The aim was a lattice parameter c of 8.125 Å for Li3Sb (P6_3/mmc), to within 0.020 Å, by adjusting the pressure. The calculations used PBEsol in VASP. It should be said that the calculations are restricted to 0, 1.5, 3 and 4.5 GPa.

At 4.5 GPa, the calculation gives 7.893 Å. Because pressure usually shortens the lattice parameters, and the current value is too low, the appropriate next step is 3 GPa. The run there gives 7.997 Å. Drawing a straight line through the two most recent points puts the target near 1.2 GPa, so the next run is at 1.5 GPa, the closest setting available, and it yields 8.117 Å. That is close enough to the target of 8.125 Å, and the search concludes after three runs.